Biaxial strain in the (001) plane and the volume per atom of NbC (rock salt)

Calculations with PBEsol in the unnamed code are used to determine the biaxial strain in the (001) plane at which NbC (rock salt) has a volume per atom of 11.388 Å³, within 0.030 Å³. Runs can be carried out at 0, +1, +2 and +3 %, and at no other settings.

The first run, at 0 %, gives 11.014 Å³. It is known that stretching a crystal usually gives it more volume. With the current value too low, the search therefore continues at +1 %, where the result is 11.200 Å³. The last two runs, joined by a straight line, point to roughly +2.0 %. Since +2 % is the nearest setting available, it is calculated next and gives 11.386 Å³. Since the target of 11.388 Å³ is met within the tolerance, the search stops here.